Here we search for the pressure that gives CoB (Pnma) a lattice parameter a of 5.105 Å, to within 0.006 Å. The calculations are done with PET-OMat-S, using UPET 0.3.1. We cannot choose any setting we like here. The only ones we can run are 0, 5, 10 and 20 GPa.

Our first calculation is at 0 GPa, and the result is 5.220 Å. Let us use what we know from physics. The current value is too high, and pressure usually shortens the lattice parameters. That points us toward 5 GPa, and the calculation gives 5.188 Å.

The last two runs define a straight line, and that line reaches the target near 18.0 GPa. The closest setting on offer is 20 GPa. It gives 5.103 Å. This is within the tolerance, so we stop. In total the search needed three runs.